At what share of Se replaced by S does the lattice parameter a of BeSe (zinc blende) equal 4.87 Å to within 0.01 Å? This is determined by r2SCAN calculations in the unnamed code. Calculations are available only at the following settings: 0, 25, 50, 75 and 100 %.

At 25 % the calculation yields 5.09 Å. The value is above the target. To find which way the setting must move, a second run is made at 75 %, which gives 4.94 Å. The linear estimate based on the last two runs is 98 %. At 100 %, the nearest setting available, the result is 4.87 Å. The tolerance is met, and no further runs are needed. The search took three runs.